We look among 12 crystals that contain selenium for one with a mean nearest-neighbour distance of 2.748 Å, within 0.020 Å. The mean nearest-neighbour distance is calculated for one candidate at a time, with rVV10 in the unnamed plane-wave code. Below, each candidate appears with its known mean atomic mass.

| candidate | mean atomic mass (u) |
|---|---|
| TaWSeS3 (P3m1) | 90.0 |
| ReWTe2Se2 (P3m1) | 130.5 |
| Ta2Nb2Te3Se2S3 (P3m1) | 98.7 |
| Hg8WSe6S (P3m1) | 143.4 |
| Sc5SbTe7Se2 (P3m1) | 93.2 |
| HfSnTe2Se2 (P3m1) | 118.4 |
| Ga4SeS3 (Cm) | 56.8 |
| Cd2SeS (P4/nmm) | 84.0 |
| Ge2SeS (P2_1/c) | 64.1 |
| H6SeC8 (P2_1) | 12.1 |
| GaGe2BiSe5 (P3m1) | 91.0 |
| Sc2TeSe2 (R3m) | 75.1 |

Earlier results for crystals that contain selenium show that a higher mean atomic mass mostly goes with a larger mean nearest-neighbour distance. This guides the choice.

1. For Sc5SbTe7Se2, the first candidate, the mean nearest-neighbour distance is 2.881 Å.
2. Since the value is too high, we try Cd2SeS. Its mean atomic mass of 84.0 u is lower. The result is 2.751 Å.

This is the crystal sought. In total, two runs were made.